**A crystal with a chosen band gap among crystals that contain tin**

Which of 13 crystals that contain tin has a band gap of 0.463 eV, within 0.050 eV? We calculate the band gap for one candidate at a time, using RPBE in VASP. We already have the mean nearest-neighbour distance for each candidate from earlier calculations. Here they are.

\begin{tabular}{lr}
\hline
candidate & mean nearest-neighbour distance (Å) \\
\hline
CdSnP2 (I-42d) & 2.585 \\
SnBi (rock salt) & 3.214 \\
HfTiSn2O6 (P4/mmm) & 2.162 \\
GeSnO4 (Cmmm) & 1.968 \\
Pd3Sn (Cu3Au type) & 2.879 \\
Si3Sn2Pb3 (P3m1) & 2.722 \\
Si5SnC2 (Cm) & 2.063 \\
Si3Sn5 (P-43m) & 2.702 \\
SnO2 (rutile) & 2.100 \\
WSnO5 (Pmc2\_1) & 1.928 \\
NiCuSn2 (Pnnm) & 2.633 \\
SnC (zinc blende) & 2.218 \\
Ti2SnO6 (C222) & 1.842 \\
\hline
\end{tabular}

Among crystals that contain tin, a larger mean nearest-neighbour distance mostly goes with a smaller band gap. This is known from earlier results. It guided my choice.

1. First we calculate HfTiSn2O6. It gives 1.207 eV.
2. That value is too high. We move to a larger mean nearest-neighbour distance and take CdSnP2, whose mean nearest-neighbour distance is 2.585 Å. The result is 0.237 eV.
3. The value is too low, so the next crystal needs a smaller mean nearest-neighbour distance. We try SnC (2.218 Å) and get 0.512 eV.

This result is within the tolerance, so the search is over. This is the crystal we wanted.